**Locating the pressure that gives TaVS5 (Pm) a chosen density of states near the Fermi level**

This brief seeks the pressure that brings the density of states near the Fermi level of TaVS5 (Pm) to 0.429 states/eV per atom within 0.005 states/eV per atom, using LDA in SIESTA. Runs can be performed only at 0, 1.5, 3 and 6 GPa.

The first run, at 0 GPa, gives 0.505 states/eV per atom. The first run used a setting at one end of the available range, and its value was too high. Only settings on one side therefore remain, and the next is 3 GPa, which gives 0.426 states/eV per atom. This is within the tolerance, so the search ends. For exactly 0.429 states/eV per atom, interpolation between the runs gives a setting of about 2.89 GPa.